In this example we ask at which biaxial strain in the (11-20) plane the minimum direct gap of MoSe2 (P6_3/mmc) reaches 1.529 eV, within 0.004 eV. We answer the question with calculations using r2SCAN+D3(BJ) in the unnamed code. Only the settings -3, -1.5, 0, +1.5 and +3 % are available for the calculations.

We begin at 0 % and obtain 1.497 eV.

We are below the target, and from one result we cannot yet tell the direction. We therefore calculate at +1.5 % as well, with the result 1.454 eV.

A straight line through the last two results reaches the target at about -1.1 %. The nearest available setting is -1.5 %, which gives 1.530 eV.

The value agrees with the target of 1.529 eV within the tolerance, which concludes the search after three runs.